The question is at which pressure the density of Ge5C3 (Amm2) reaches 5.68 g/cm³, within 0.04 g/cm³. Calculations with PBE in GPAW answer it. The calculations cover only the settings 0, 5, 10 and 15 GPa.

A first run is made at 15 GPa. The result is 6.24 g/cm³. So far the value is too high. It is known that pressure raises the density. The search therefore moves to 10 GPa, which gives 5.88 g/cm³. A straight line through the last two runs reaches the target at about 7.2 GPa. The nearest setting available is 5 GPa. It gives 5.67 g/cm³. This lies close enough to the target of 5.68 g/cm³. The search stops after three runs.